**Search over volume per atom for a given pressure of Pd (fcc)**

The aim is to find the volume per atom at which the pressure of Pd (fcc) reaches −9 GPa, within 1 GPa. This is determined from BLYP calculations in the unnamed code. No runs can be made at settings other than 14.417, 14.75, 16.382, 17.039 and 17.694 Å³.

At 14.75 Å³, the first calculation gives 18 GPa.
The last result is too high. Given that a smaller volume means a higher pressure, the search moves to 17.039 Å³. This setting yields −5 GPa.
A straight line through the last two runs reaches the target at about 17.44 Å³. The nearest available setting is 17.694 Å³, which gives −8 GPa.
This is within the tolerance, and the search ends here.